Which of 9 crystals that contain tin has a band gap of 0.33 eV, within 0.08 eV? Candidates are calculated one after another with PBE in GPAW 26.7.0. Relaxed structures served as input, obtained beforehand with PBEsol. The mean atomic mass of each candidate is already known:

```
candidate          structure  mean atomic mass (u)
Zr2SnPbO6             P4/mmm                  60.4
CaSnO3      cubic perovskite                  41.4
NbSn                  P6_3mc                 105.8
PtSn3Se8                R-3m                  98.6
Ca2HfSnO6               Pmm2                  47.3
Si2Ge3Sn               I-4m2                  65.5
Sn4TeS7                  R3m                  68.9
Si8GeSn3                  Cm                  54.5
Ti3Nb3SnSb                R3                  82.8
```

Earlier results for crystals that contain tin show that those with a higher mean atomic mass mostly have a smaller band gap. This guides the choice among the candidates.

1. The first candidate is Ca2HfSnO6, with a band gap of 3.34 eV.
2. Since the result exceeds the target, NbSn follows, its mean atomic mass being higher at 105.8 u. The result is 0.00 eV.
3. Linear estimate: a mean atomic mass near 100.0 u. The closest remaining candidate is PtSn3Se8, at 98.6 u, with a result of 0.35 eV.

This is the crystal the search was looking for, found after three runs.